The aim of this search is to find the biaxial strain in the (0001) plane at which the density of B3Sb2P (P3m1) reaches 5.07 g/cm³, within 0.01 g/cm³. Each run is a SevenNet-0 calculation in SevenNet 0.13.0. Calculations are possible at -1, 0, +1 and +2 %. Settings in between these values are not covered.

Starting at -1 %, the calculation returns 5.25 g/cm³.

A result that is too high can be corrected with a known relation, namely that stretching a crystal usually lowers its density. Following it, the search continues at +1 %, which gives 5.13 g/cm³.

The last two results define a straight line that reaches the target at about +2.0 %. Since the closest setting available is +2 %, the next run uses it and gives 5.07 g/cm³.

With this result inside the tolerance, the workflow stops, having used three runs in total.

Each run mentioned above is summarised in the table that follows, in the order it was made.

```
strain (%)	density (g/cm³)
-1	5.25
1	5.13
2	5.07
```